The target is a band gap of 5.56 eV, within 0.30 eV, among 13 crystals that contain fluorine. Calculations with PBEsol in the unnamed plane-wave code were done for one candidate at a time.

Earlier calculations give the formation energy for every candidate, as shown in the following table.

\begin{tabular}{lrr}
\hline
candidate & structure & formation energy (eV/atom) \\
\hline
Nb2Ag2N3F3 & C2 & -1.2202 \\
Cs3Ti2CrF12 & Amm2 & -3.0685 \\
AgBF4 & Cmcm & -2.2696 \\
Cs2SiF6 & Fm-3m & -3.2153 \\
Rb4FeAgF8 & C2/m & -2.3176 \\
CaF2 & Pmc2\_1 & -3.7669 \\
In2NiF4 & I4/mmm & -1.5568 \\
La2YH6F3 & R-3m & -1.6637 \\
SnF3 & Fm-3m & -2.4092 \\
KF & rock salt & -2.7162 \\
Ba6NO3F2 & C2/m & -2.3717 \\
CsKAs2F12 & P-1 & -2.4730 \\
K2MgZnF6 & Fm-3m & -2.9251 \\
\hline
\end{tabular}

The choice of candidates was guided by earlier results for crystals that contain fluorine, in which a higher formation energy is mostly accompanied by a smaller band gap. The calculation for Rb4FeAgF8, the first candidate, gives 0.00 eV. The value is below the target, so the next candidate has a lower formation energy. This is CaF2 (-3.7669 eV/atom), which gives 6.32 eV. As this is too high, a crystal with a higher formation energy was needed, and Cs2SiF6, at -3.2153 eV/atom, gives 7.20 eV. The result for Cs2SiF6 moved away from the target, against the rule of thumb, so the formation energy is clearly not all that matters. The search continues below. Since the result is too high, I moved to K2MgZnF6, whose formation energy is higher at -2.9251 eV/atom, and this gives 5.57 eV. This is close enough to 5.56 eV to meet the tolerance, so this crystal is the one that was wanted.